# The thickness of a film with (11-20) faces needed for a given mean nearest-neighbour distance of AlGa2N3 (P3m1)

This section finds the thickness of a film with (11-20) faces at which the mean nearest-neighbour distance of AlGa2N3 (P3m1) comes to 1.883 Å, within 0.002 Å, using calculations with SevenNet-0+D3(BJ) in SevenNet. Calculations are available only at 4.7, 6.3, 7.9 and 9.5 Å.

At 7.9 Å, the first calculation gives 1.877 Å. That is too low. To find out which way the value moves, a second run is made at 6.3 Å, and it gives 1.865 Å. The last step led away from the target, so 9.5 Å, on the opposite side, comes next. It gives 1.884 Å. The result is within the tolerance, and with that the search is complete after three runs.